# Target minimum direct gap of SiGe4SnN8 (R3m): scan in biaxial strain in the (0001) plane

At which biaxial strain in the (0001) plane does SiGe4SnN8 (R3m) reach a minimum direct gap of 2.829 eV, within 0.005 eV? This is determined by calculations with HSE06+D3(BJ) in the unnamed code. All structures had been relaxed beforehand using PBEsol. Runs exist for -1, -0.5, 0, +0.5 and +1 % only. Other settings are not covered.

Starting value: 2.847 eV at -1 %.

After the first run, at a boundary setting, the value exceeded the target. The search continues on the one remaining side with -0.5 %, which yields 2.828 eV. The result matches 2.829 eV within the tolerance. The search ends after two runs.